This entry records the search for the strain along [111] under uniaxial stress at which the Drude plasma energy of TiN (rock salt) reaches 7.852 eV, within 0.005 eV. Each run is a PBEsol calculation performed in Quantum ESPRESSO. Calculations are available only at the following settings: 0, +0.8, +1.6 and +2.4 %.

At +2.4 %, the initial calculation yields 7.825 eV. At the extreme setting used first, the value was too low. This leaves only the settings on one side to be tried. The run at +1.6 % gives 7.850 eV. With 7.850 eV at +1.6 %, the target is reached. The search required two runs.